### Screening crystals that contain phosphorus for a target bulk modulus

Sought is the one among 10 crystals that contain phosphorus whose bulk modulus equals 96.3 GPa within 7.0 GPa. Each candidate is calculated in turn with PBEsol using the unnamed code.

Earlier calculations give the following values of formation energy for the candidates.

```
candidate    structure  formation energy (eV/atom)
Al6As5P             Cm                     −0.4572
Ga4SbAs2P           Cm                     −0.2538
Al2In4Sb3P3         Cm                     −0.1477
Sc2PC2          I4/mmm                     −0.5033
TaWMoP3           P3m1                     −0.7503
TaNbP2O8          Immm                     −2.0857
YSc2InP4        I4/mmm                     −1.0813
Al5As4P           Imm2                     −0.4638
AlIn3P3N          P3m1                     −0.1337
SrPdP         P6_3/mmc                     −1.0367
```

In earlier results for crystals that contain phosphorus, those with a higher formation energy were mostly the ones with a lower bulk modulus. This is used to pick the next candidate.

For SrPdP, the first candidate, the result is 82.9 GPa.

Too low. Moving to a lower formation energy, the next choice is YSc2InP4 (−1.0813 eV/atom), which yields 93.9 GPa.

That is close enough to 96.3 GPa, so the search stops after two runs.